**Search over biaxial strain in the (001) plane for the density of HfPd2 (I4/mmm)**

HfPd2 (I4/mmm), density. Want 12.500 g/cm³, within 0.020 g/cm³. Will scan biaxial strain in the (001) plane. PBE calculations in Quantum ESPRESSO 7.5. We can compute at 0, +0.8, +1.6 and +2.4 % and at no other settings.

Started at 0 %. Result: 12.610 g/cm³.
So far the value is too high. We know that stretching a crystal usually lowers its density. That points to +0.8 %, which gives 12.504 g/cm³.
+0.8 % works. Value 12.504 g/cm³, on target. Two runs in all.